### Finding the right biaxial strain in the (001) plane for a chosen in-plane stress in TaNbCr4 (F-43m)

At which biaxial strain in the (001) plane does the in-plane stress of TaNbCr4 (F-43m) reach -4.47 GPa, within 0.40 GPa? Calculations with SevenNet-l3i5 in SevenNet can answer this. Runs were possible at a fixed set of settings only. These were -2, -1, +1 and +2 %.

We start at +2 %. The result is 4.20 GPa. The current value is too high. Here the physics helps, since more stretching needs more tensile stress. The next setting is therefore -1 %. It gives -2.27 GPa. Draw a straight line through the last two points. It reaches the target near -2.0 %. At -2 %, the nearest option, the result is -4.71 GPa. This is close enough to the target of -4.47 GPa. The search stops after three runs.

Below is a list of every run, from first to last.

```
strain (%)  in-plane stress (GPa)
2                            4.20
-1                          -2.27
-2                          -4.71
```